The search covers 12 crystals that contain silicon, of which one with a band gap of 6.1 eV, to within 0.4 eV, is required. Each candidate is calculated individually with G0W0@HSE06 in VASP. The structures used here are those obtained from a previous relaxation with HSE06.

The table below gives the mean atomic mass of every candidate, which is known in advance.

```
candidate	structure	mean atomic mass (u)
HfSiO4	F-43m	45
Li6SiSn2F18	P3	24
TiSiO4	F-43m	23
Mg2SiPbP4	I-4	51
TiSiO4	P6_3mc	23
SiGeO4	I-4	27
SrGaSiH	P3m1	47
HfSi5N8	I-4	31
MgSiP2	I-42d	29
La2MgSiO6	R-3	43
SiC	P3m1	20
Li2SiF6	P321	17
```

Previous results for crystals that contain silicon indicate that the band gap is mostly smaller where the mean atomic mass is higher. This relation informs the selection.

Mg2SiPbP4 is calculated first and gives 1.9 eV. The result lies below the target. A candidate with a lower mean atomic mass is therefore selected, namely La2MgSiO6, at 43 u, and its calculation yields 6.1 eV. With this value, the crystal meets the target of 6.1 eV and the search is complete after two runs.